**In search of the right biaxial strain in the (0001) plane: the maximum atomic spin moment of Mn2Sn (P6_3/mmc)**

My question here is simple: what biaxial strain in the (0001) plane brings the maximum atomic spin moment of Mn2Sn (P6_3/mmc) to 2.74 μB, give or take 0.01 μB? To find out, I ran PBEsol calculations in VASP 6.6.1. I could only run the calculations at -2, -1, 0, +1 and +2 %, so the answer has to come from those settings.

I began with 0 %, which gives 2.95 μB. Too high, but a single run does not show which way the value moves. A second run at −1 % gives 2.76 μB. The last step helped but was not enough. Going on to −2 %, I obtained 2.71 μB. No available setting meets the target of 2.74 μB within the tolerance. It sits between the results for −2 % and −1 %, which are neighbours, and the nearer one is −1 % at 2.76 μB. Interpolating linearly between the two puts the target at about −1.4 %.